For CdS (zinc blende), we searched for the volume per atom that brings the band gap to 3.31 eV, allowing a deviation of 0.02 eV, using r2SCAN0 as implemented in VASP. Runs are available at 23.319, 24.312, 24.808, 25.304, 25.8 and 26.296 Å³ and at no other settings.

Beginning at 24.808 Å³, we find 3.11 eV. The value lies below the target. With only one point we cannot tell the direction, so we tried 23.319 Å³ next and obtained 3.31 eV. This meets the target of 3.31 eV within the tolerance, which concludes the search.